Finding a crystal of the required ionisation energy among films with (11-20) faces

Runs with HSE06@PBE in GPAW are made on 14 films with (11-20) faces, one candidate at a time, to find one with an ionisation energy of 5.906 eV to within 0.100 eV. Before these calculations, all structures were relaxed with PBEsol.

The band gap of each candidate is known from earlier calculations:

| candidate | crystal structure | film | band gap (eV) |
|---|---|---|---|
| BN(11-20) | wurtzite | 8.9 Å | 5.298 |
| ZrSiC2(11-20) | P6_3mc | 5.0 Å | 0.822 |
| Ag2BrCl(11-20) | R-3m | 5.9 Å | 2.103 |
| Li2NbBiO6(11-20) | R-3 | 7.8 Å | 2.552 |
| ZnSiN2(11-20) | P3m1 | 9.1 Å | 2.542 |
| GaSb(11-20) | wurtzite | 12.9 Å | 1.138 |
| Si3Ge(11-20) | P3m1 | 5.8 Å, H-capped | 2.839 |
| MgZn3Se2S2(11-20) | P3m1 | 5.9 Å | 3.564 |
| B10As2P3N5(11-20) | – | 7 Å, As at the surface | 1.119 |
| MgZn2O3(11-20) | P3m1 | 9.7 Å | 3.356 |
| Al2GaAs3(11-20) | P3m1 | 10.0 Å | 1.364 |
| GeSn2Te2Se(11-20) | P3m1 | 8.5 Å | 0.885 |
| Al2AsP(11-20) | R3m | 17.7 Å | 1.656 |
| Al2GaInP4(11-20) | P3m1 | 9.8 Å | 2.237 |

As a guide: in earlier results for films with (11-20) faces, a larger band gap usually came with a higher ionisation energy.

1. A first run on MgZn2O3(11-20) returns an ionisation energy of 7.147 eV.
2. That is too high, so a crystal with a smaller band gap is next: Ag2BrCl(11-20), whose band gap is 2.103 eV. It gives 6.503 eV.
3. Linear estimate from the last two results: a band gap of about 0.941 eV. The closest remaining candidate is GeSn2Te2Se(11-20), at 0.885 eV, which gives 4.729 eV.
4. On a straight line through the last two results, the target would lie at a band gap of roughly 1.693 eV. Among the remaining candidates Al2AsP(11-20) comes closest, with 1.656 eV. It gives 5.885 eV.

That is the one. Four runs in all.